# Which of the crystals that contain calcium has the wanted formation energy?

In this part we want to find which of 9 crystals that contain calcium has a formation energy of -2.677 eV/atom, within 0.090 eV/atom. The formation energy is calculated for one candidate at a time with PBE in VASP. For every candidate the mean atomic mass is already known, and we list it here.

```
candidate,structure,mean atomic mass (u)
CaBe3O4,P-62c,16
CaCoGe2,Immm,61
CaMgRh4O8,F-43m,43
Ca3Ni7Si4,Pnnm,46
Ca2Co12As7,P-3,62
Sr7CaSn8O24,Pm-3m,50
CaFe6Bi2,P3m1,88
Ca2TiCrO6,P4/mmm,28
CaHgGeSe3,P-6,92
```

Previous results for crystals that contain calcium suggest that the mean atomic mass and the formation energy tend to rise together: a higher mean atomic mass mostly means a higher formation energy. We let this guide our choice. The first candidate is CaHgGeSe3, and its formation energy comes out as -0.580 eV/atom. Since this is too high, the next candidate should have a lower mean atomic mass. We chose Ca3Ni7Si4 (46 u) and got -0.413 eV/atom. With Ca3Ni7Si4 the value moved the wrong way, even though the rule of thumb said otherwise. The mean atomic mass alone does not settle it, so we went on. Since the value is above the target, a crystal with a lower mean atomic mass is chosen next. This is CaBe3O4, at 16 u, and it gives -2.750 eV/atom. That is close enough, so this is the one.